## Screening of crystals that contain sodium for formation energy

Calculations with SevenNet-0 in SevenNet 0.13.0 are used to search 10 crystals that contain sodium for a formation energy of -1.424 eV/atom, within 0.080 eV/atom. One candidate is calculated at a time. For each candidate, the volume per atom is already known from previous calculations and is listed below.

| candidate | structure | volume per atom (Å³) |
|---|---|---|
| NaCa2LaTi4O12 | P-42m | 11.659 |
| NaLi7HfO6 | P1 | 9.760 |
| Na4GeO3 | Cc | 15.613 |
| NaLiSO | P3m1 | 16.451 |
| BaNaZrBiO6 | F-43m | 15.059 |
| KNa2Ti2AgO6 | C2 | 14.381 |
| NaNbO3 | Cmcm | 12.360 |
| NaAuHg | P-6m2 | 23.201 |
| Na2Li2TeSe | R3m | 25.553 |
| Na2PtH4 | I4/mmm | 13.271 |

For crystals that contain sodium, earlier results indicate that the formation energy is mostly higher where the volume per atom is larger. This trend is used to select the next candidate.

Starting with KNa2Ti2AgO6, the calculation yields a formation energy of -2.220 eV/atom.

To raise the result, the next crystal has a larger volume per atom: NaLiSO, at 16.451 Å³. Its calculation gives -1.027 eV/atom.

Using a linear estimate from the last two results, the target corresponds to a volume per atom of about 15.762 Å³. Na4GeO3 is closest with 15.613 Å³, and its calculation yields -1.479 eV/atom.

This is the crystal in question, and no further candidates are examined.